A crystal with a formation energy of -1.181 eV/atom within 0.100 eV/atom is sought among 13 crystals that contain lead. The calculations, performed one candidate at a time, employ r2SCAN in the unnamed code. The mean atomic mass of each candidate, already known, is listed below.

| candidate | mean atomic mass (u) |
|---|---|
| FeCo2Pb (Heusler) | 95 |
| CaTi2PbO6 (P4/mmm) | 44 |
| CdPb3S4 (Pm-3m) | 108 |
| Si11Pb (P3m1) | 43 |
| K2Ge2Pb2O7 (P-3) | 58 |
| HfTi2PbO6 (P4/mmm) | 58 |
| GePb (wurtzite) | 140 |
| LiGePb (P6_3/mmc) | 96 |
| HgPb2Cl6 (I4/mmm) | 92 |
| Zr2CdPbS6 (Pmm2) | 69 |
| MgZr2PbS6 (Pmm2) | 61 |
| SiPbP2 (I-42d) | 74 |
| Pb2SeS (P4mm) | 131 |

Within crystals that contain lead, a higher mean atomic mass has mostly been found together with a higher formation energy in previous results, and this observation informs which candidate is examined next.

Calculation of the formation energy of FeCo2Pb, the first candidate, gives 0.275 eV/atom. The value lies above the target. The next candidate, K2Ge2Pb2O7, has a lower mean atomic mass of 58 u and gives -1.765 eV/atom. The linear estimate based on the preceding two results gives a mean atomic mass of roughly 69 u. We therefore calculate Zr2CdPbS6 (69 u), the closest remaining candidate, and obtain -1.152 eV/atom. Its result meets the target of -1.181 eV/atom, so this is the crystal that was looked for.